Our task is to locate the strain along [010] under uniaxial stress that brings the volume per atom of TiSi2 (Fddd) to 13.702 Å³, within 0.020 Å³, by means of PBEsol calculations in VASP. The search is restricted to the settings at which runs can be performed, namely -1.5, -0.75, 0, +0.75 and +1.5 %.

The calculation at 0 %, our starting point, gives 13.796 Å³.
As the value found so far is too high and stretching a crystal usually gives it more volume, the search continues with -1.5 %. The result at this setting is 13.615 Å³.
A straight line through the last two runs reaches the target at about -0.78 %. The nearest available setting is -0.75 %, which gives 13.705 Å³.
This agrees with the target within the tolerance, and the search concludes.